## Tuning the volume per atom of HfTeSe (C2/m) by pressure

The question is at which pressure the volume per atom of HfTeSe (C2/m) reaches 28.02 Å³, within 0.20 Å³. Calculations with SCAN+rVV10 in VASP 6.6.1 answer it. Runs are available only at 0, 2, 4 and 6 GPa.

Starting at 2 GPa, the calculation gives 26.37 Å³.
The last result was too low. The next setting was chosen on the side indicated by a known effect. That effect is that pressure lowers the volume per atom. With 0 GPa, the value is 28.10 Å³.
This value lies close enough to the target of 28.02 Å³. The search is complete.
By interpolation, the setting for exactly 28.02 Å³ is about 0.09 GPa.